At which strain along [001] under uniaxial stress does the volume per atom of AlInSbP (Pmm2) come to 27.195 Å³, within 0.020 Å³? This was determined from PBEsol calculations in VASP 6.6.1. Only a fixed set of settings can be used for the runs, namely -1.2, 0, +1.2 and +2.4 %.

Starting at −1.2 %, the result is 26.876 Å³. The value so far is too low. Since stretching a crystal usually gives it more volume, the next run uses +1.2 %, which gives 27.083 Å³.

A straight line through the last two runs reaches the target at about +2.5 %. The nearest available setting is +2.4 %, which gives 27.191 Å³. The target of 27.195 Å³ is thus met within tolerance, and the search stops here.